## Screening crystals that contain zinc by minimum direct gap

Task: among 13 crystals that contain zinc, find one with a minimum direct gap of 2.6 eV, within 0.1 eV. I compute one candidate at a time, using PBEsol in Quantum ESPRESSO. The volume per atom of every candidate is already known from earlier calculations. I list them here.

| candidate | structure | volume per atom (Å³) |
|---|---|---|
| Sc4ZnCdO8 | F-43m | 12.3 |
| ZnCdTe2 | P3m1 | 31.1 |
| SrZn2As2 | P-3m1 | 21.8 |
| KZnF3 | cubic perovskite | 13.3 |
| Zn3BeS4 | P3m1 | 17.9 |
| Zn6Te3Se2S | P3m1 | 24.6 |
| MgZnSe2 | R-3m | 19.3 |
| Zn2NCl | Pna2_1 | 16.3 |
| La2ZnNiO6 | R-3 | 11.4 |
| MgZn3Te4 | I-42m | 29.3 |
| CaZn3S4 | P3m1 | 21.4 |
| ZnCd2SeS2 | I-4m2 | 23.8 |
| Zn6Te5Se | P3m1 | 27.0 |

Among crystals that contain zinc, a larger volume per atom has mostly gone with a smaller minimum direct gap in earlier results. This guides my choice. The first calculation, for ZnCd2SeS2, gives 0.9 eV. Too low a result was obtained, and the next candidate, Zn3BeS4, was picked for its smaller volume per atom of 17.9 Å³. Its result is 2.6 eV. This crystal fits, which ends the search.